At which strain along [111] under uniaxial stress does the volume per atom of Cs2AgBiBr6 (Fm-3m) reach 34.939 Å³, within 0.010 Å³? Calculations with PBEsol in VASP answer this. Only the values -2.25, -1.5, -0.75 and 0 % can be sampled in the calculations.

The starting point is 0 %. It gives 35.009 Å³. The value so far is too high. We know that stretching a crystal usually gives it more volume. The next run therefore used −1.5 %. It gave 34.878 Å³. A linear estimate from the last two runs puts the target near −0.80 %. The closest setting is −0.75 %. It gives 34.943 Å³. This is within the tolerance of the target. The search ends here.